Goal: find the pressure that brings the lattice parameter a of Rb2S (antifluorite) to 7.3943 Å, give or take 0.0200 Å. Method: PBE+D3(BJ), code: Quantum ESPRESSO 7.5. Only 0, 1, 2 and 3 GPa are available as settings for a run.

We start at 0 GPa and get 7.7060 Å. The current result is too high. It helps to recall that pressure usually shortens the lattice parameters. Following that, we moved to 2 GPa, with a result of 7.4713 Å. A straight line through the last two runs reaches the target at about 2.7 GPa. The nearest setting we can use is 3 GPa, and it gives 7.3823 Å. This is close enough to the target of 7.3943 Å, and the search stops after three runs.